The task: find the share of Se replaced by S at which La2Se2O (P2_1/c) has a volume per atom of 22.16 Å³, give or take 0.10 Å³. Each trial is a PBEsol calculation run in VASP. Only the settings 0, 12.5, 62.5, 87.5 and 100 % are open to us, so we work with these.

Our first try is at 0 %, and it comes out at 23.84 Å³. We began at one end of the range and got a value above the target. The search can only continue in one direction now. Trying 62.5 % gives 22.66 Å³. A linear estimate from the last two runs puts the target at roughly 89 %. The nearest setting we can use is 87.5 %, which gives 22.15 Å³. The run at 87.5 % gives 22.15 Å³, which meets the target of 22.16 Å³. In all, the search needed three runs.